This section looks for the pressure at which ScAl2 (cubic Laves) has a maximum zone-centre phonon frequency without LO shift of 546.2 cm⁻¹. A deviation of 4.0 cm⁻¹ is allowed. The calculations use PET-OMAD-S in UPET. Results can be computed for 0, 2.5, 5 and 10 GPa, but not for any other setting.

The search begins at 2.5 GPa. Here the result is 490.4 cm⁻¹. This is too low. One result is not enough to tell which way to change the setting. I therefore tried 0 GPa, which gives 466.9 cm⁻¹.

A linear estimate from the last two runs puts the target near 8.4 GPa. The closest setting I can use is 10 GPa. The result there is 548.6 cm⁻¹. The target of 546.2 cm⁻¹ is met within the tolerance. The search took three runs.